Quantum ESPRESSO calculations with PBEsol guide the search. The target is a density of 8.28 g/cm³ for BaFe2As2 (I4/mmm), within 0.06 g/cm³. We vary the pressure. The runs exist for 0, 5, 10 and 20 GPa, and for no other settings.

We start at 0 GPa. The result is 6.99 g/cm³.

Here pressure raises the density. Our result is too low, so 5 GPa is the sensible next step. It yields 7.37 g/cm³.

Fit a straight line to the last two points. It predicts the target at about 17.0 GPa. At 20 GPa, the nearest setting, we obtain 8.28 g/cm³.

That is close enough to 8.28 g/cm³, and we stop here after three runs.